**Screening crystals of space group P3m1 for a wanted value of minimum direct gap**

Question: which of these 15 crystals of space group P3m1 reaches a minimum direct gap of 5.08 eV, within 0.06 eV? I answer it by calculating candidates one by one with PBEsol+D3(BJ) in GPAW. All structures were first relaxed with r2SCAN, and I used them as they were.

The mean atomic mass of each candidate is already known and listed below.

| candidate | mean atomic mass (u) |
|---|---|
| Mg6Te2Se3S | 55.8 |
| Al6SbAs4P | 51.2 |
| Cd5HgSe3S3 | 91.3 |
| Mg3Zn2CdSe6 | 65.8 |
| AlBN2 | 16.5 |
| Zn2TeSe | 84.3 |
| ZnCdSe2 | 83.9 |
| InAlSb2 | 96.3 |
| Al2InP3 | 43.6 |
| Al2In6AsP7 | 64.7 |
| Zn5PbTe6 | 108.3 |
| Zn5HgTe6 | 107.8 |
| Cd6SeS5 | 76.1 |
| Al2GaAs2P | 50.8 |
| ZnCd5Se3S3 | 80.0 |

I choose using a trend from earlier results for crystals of space group P3m1: where the mean atomic mass is higher, the minimum direct gap is mostly smaller.

For ZnCdSe2, my first candidate, I obtain 0.60 eV.

Since that falls short, I pick AlBN2, with the lower mean atomic mass of 16.5 u. Its result is 5.11 eV.

That matches the target of 5.08 eV within the tolerance, so I stop here.